We search 10 crystals of the Cu3Au type for a minimum optical phonon frequency of 143 cm⁻¹, within 3 cm⁻¹. Candidates are calculated one by one with PBE in GPAW.

From earlier calculations, the candidates have these volumes per atom:

| candidate | volume per atom (Å³) |
|---|---|
| ScIn3 | 23.200 |
| NiCu3 | 11.707 |
| Ag3Ru | 16.791 |
| Ag3Au | 17.848 |
| Fe3Ge | 12.128 |
| GaCu3 | 12.804 |
| Ti3Sn | 18.040 |
| LaIn3 | 27.365 |
| Fe3Sn | 13.884 |
| Fe3Si | 11.502 |

Among crystals of the Cu3Au type, those with a larger volume per atom mostly have a lower minimum optical phonon frequency, according to earlier results. The search follows this.

We start with ScIn3, which gives 84 cm⁻¹. This lies below the target. We move to a smaller volume per atom and pick Ag3Ru (16.791 Å³). It gives 112 cm⁻¹. That is too low. So we take a crystal with a smaller volume per atom: Fe3Sn, at 13.884 Å³. It gives 127 cm⁻¹. Since the value is too low, the next candidate has a smaller volume per atom. That is Fe3Ge, with 12.128 Å³. Its result is 168 cm⁻¹. The last two results, joined by a straight line, point to a volume per atom of about 13.199 Å³. Nearest among the remaining crystals is GaCu3, with 12.804 Å³. Its result is 142 cm⁻¹. The target was 143 cm⁻¹, and this crystal meets it. We stop after five runs.